# Search over biaxial strain in the (001) plane for a target volume per atom in BaCaSn2O6 (P4/mmm)

For BaCaSn2O6 (P4/mmm), the biaxial strain in the (001) plane was sought at which the volume per atom equals 12.72 Å³ to within 0.02 Å³, using VASP with LDA. Only the settings -2.4, -1.6, -0.8 and 0 % can be used for the runs.

Starting at 0 % gave 13.16 Å³. As the result is too high and stretching a crystal usually gives it more volume, the search was moved accordingly. With -1.6 %, 12.86 Å³ was obtained.

From a straight line through the last two points, the target is expected at approximately -2.35 %, so the nearest available setting, -2.4 %, was used next, giving 12.71 Å³. The required value of 12.72 Å³ is reproduced within the tolerance. No further settings were tried.